Let us ask at what biaxial strain in the (001) plane the minimum direct gap of Sc4GeSnTe8 (C222) equals 0.24 eV, allowing a tolerance of 0.01 eV. The answer comes from calculations with PBE, made in VASP. Calculations are available only at the following settings: 0, +1, +2 and +3 %.

Starting at 0 %, we find 0.30 eV.

The first run used a setting at one end of the available range, and its value came out too high. Only the settings on one side of it therefore remain, and the next is +1 %, which gives 0.28 eV.

By a linear estimate from the two latest runs the target lies at about +3.0 %, so the next run is made at +3 %, the nearest setting available. It gives 0.20 eV.

The last two runs, joined by a straight line, point to roughly +2.0 %. At +2 %, the nearest available setting, the result is 0.24 eV.

This lies within the tolerance of the target, so the search ends after four runs.